Problem: at which biaxial strain in its plane does the minimum direct gap of WS2 (single layer) reach 1.77 eV, within 0.02 eV? We answer this with LDA calculations in Quantum ESPRESSO. Calculations are available only at the following settings: 0, +0.75, +1.5 and +3 %.

A first calculation at +3 % returns 1.59 eV.

Since the opening run sat at an end of the available settings and fell short of the target, the search can move in one direction only. The next candidate is +1.5 %, which yields 1.78 eV. Here the result meets the target within the tolerance, and the search is complete after two runs.